Calculations with PBEsol (VASP) were used to establish which biaxial strain in the (001) plane brings the density of ZrHf3O8 (P-42m) to 9.81 g/cm³, with a tolerance of 0.03 g/cm³. Only the settings -3.6, -2.4, -1.2 and 0 % were accessible in the calculations.

The search begins at −2.4 %, where the result is 9.97 g/cm³. It is known that stretching a crystal usually lowers its density. With the current value too high, 0 % is chosen next and yields 9.61 g/cm³. A linear estimate from the last two points puts the target near −1.3 %, so the next run is at −1.2 %, the closest available setting. It yields 9.79 g/cm³. This lies within the tolerance, so the search ends here.